### Tuning the lattice parameter c of In2Ru (P4/mmm) through the share of In replaced by Pb

At which share of In replaced by Pb does the lattice parameter c of In2Ru (P4/mmm) come to 3.182 Å, within 0.008 Å? This is answered with calculations using PET-OMAD-S in UPET. At settings other than 0, 25, 50, 75 and 100 %, no runs could be done.

We start at 0 %, which gives 3.027 Å. With the first run at the limit of the range and its value too low, only the settings on the far side were left to try. 25 % came next and gave 3.059 Å. The value approached the target but did not reach it, so 50 % is tried next and gives 3.090 Å.

Going in the same direction, the next run is at 75 %, since the last step was not large enough. The result is 3.132 Å. This moved toward the target without reaching it, so we go further to 100 %, which gives 3.182 Å. The difference from the target is within the tolerance, and the search was complete after five runs.